The question is which biaxial strain in the (0001) plane gives YScAlN3 (P3m1) a transverse speed of sound of 5.18 km/s, within 0.02 km/s. It is answered by calculations with PBEsol, carried out in Quantum ESPRESSO 7.5. Calculations are available only at the following settings: -3, -2, -1 and 0 %.

A first calculation at 0 % gives 4.95 km/s.

The search proceeds to -2 % and obtains 5.19 km/s. This follows from the first run, made at the edge of the range, having returned too low a value, which left only one side to explore.

The result agrees with the target of 5.18 km/s within the tolerance, so the search stops here.